Looking among crystals that contain hafnium for one with a given formation energy

Here 12 crystals that contain hafnium are screened for a formation energy of -0.522 eV/atom, with a tolerance of 0.100 eV/atom, by calculating one candidate after the other with HSE06 in VASP 6.6.1. For each candidate, the mean nearest-neighbour distance is known from previous calculations and is shown below.

| candidate | mean nearest-neighbour distance (Å) |
|---|---|
| HfS2 (Pca2_1) | 2.516 |
| Ba2HfSe2S2 (I4/mmm) | 2.750 |
| Hf3Pt (Pm-3n) | 2.762 |
| Sr2HfTiO6 (I4/m) | 2.102 |
| Ca2HfO4 (I4/mmm) | 2.078 |
| HfCdO3 (R-3) | 2.079 |
| HfGeO4 (I4_1/amd) | 1.798 |
| HfZnN2 (I4_1/amd) | 2.178 |
| HfIrAs (half-Heusler) | 2.624 |
| Hf3Si3N8 (C2) | 1.791 |
| SrHfN2 (R-3m) | 2.340 |
| HfCd2Cu4SnS8 (Amm2) | 2.378 |

The choice of candidates is guided by earlier results for crystals that contain hafnium, in which a larger mean nearest-neighbour distance has mostly gone together with a higher formation energy.

1. First up is HfCd2Cu4SnS8, with a result of -0.707 eV/atom.
2. Being too low, this calls for a candidate with a mean nearest-neighbour distance that is larger. HfS2, at 2.516 Å, gives -1.590 eV/atom.
3. The result for HfS2 moved away from the target, against the rule of thumb, so the mean nearest-neighbour distance is evidently not all that matters. The search continues regardless. Being too low, this calls for a candidate with a mean nearest-neighbour distance that is larger. Hf3Pt, at 2.762 Å, gives -0.579 eV/atom.

Since this meets the target value -0.522 eV/atom, the search is finished.